The aim is to find the biaxial strain in the (001) plane at which the band gap of PbS (rock salt) reaches 0.48 eV, within 0.01 eV. This is determined by calculations with optB86b-vdW in VASP 6.6.1. Runs can be carried out at -1.5, -0.75, 0, +0.75 and +1.5 % only.

The search begins at 0 %, where the result is 0.40 eV. Being below the target, this result calls for a second run to show the direction of change. At -1.5 %, the value is 0.29 eV. Fitting a straight line to the two most recent runs gives an estimate of about +1.09 %. The nearest setting that can be used is +0.75 %, where the result is 0.44 eV. From the last two points, a linear estimate puts the target at roughly +1.35 %. Using +1.5 %, the nearest available setting, the calculation gives 0.48 eV. As this lies within the tolerance, the search terminates here.